The target is a maximum zone-centre phonon frequency without LO shift of 662.0 cm⁻¹, within 20.0 cm⁻¹. There are 12 crystals of space group R-3m to choose from. Each is calculated in turn with MACE-MPA-0 in MACE 0.3.16. Earlier calculations give the bulk modulus of each candidate. The table lists these values.

```
candidate   bulk modulus (GPa)
FeCo2Ni4                   197
Na2Li4InSb                  26
In2AsP                      70
InAuS2                      63
LuNbC2                     220
Sc4GaN5                    200
Hf2Nb2MoC5                 301
MgGa2Sb2                    40
LaZrN2                     186
TaNbIn2Fe4                 167
Ge4SnSe5                    59
MgCr4Te8                    32
```

Among crystals of space group R-3m, a higher bulk modulus mostly goes with a higher maximum zone-centre phonon frequency without LO shift. This follows from earlier results and guides the search.

The first candidate is MgCr4Te8. Its maximum zone-centre phonon frequency without LO shift comes out at 216.0 cm⁻¹. This is under the target. Next is LuNbC2, with a higher bulk modulus of 220 GPa. The result is 598.2 cm⁻¹. The value falls short of the target. Hf2Nb2MoC5, whose bulk modulus is higher at 301 GPa, is calculated next. It gives 675.4 cm⁻¹. This crystal meets the target. The search took three runs.